# Finding the biaxial strain in the (0001) plane that gave MoB2 (P6/mmm) a set minimum optical phonon frequency

The question was at which biaxial strain in the (0001) plane the minimum optical phonon frequency of MoB2 (P6/mmm) came to 315.30 cm⁻¹, within 2.00 cm⁻¹. This was answered by PET-OMAD-S calculations in UPET. Settings available for the runs: -3, -2, -1 and 0 %. Nothing in between could be run.

First run at 0 %: 303.68 cm⁻¹.

The result of the first run, made at an end of the range of settings, was too low. That left only the settings on one side. -1 % was tried next and gave 316.04 cm⁻¹.

The search ended here, since the result was inside the tolerance. Total: two runs.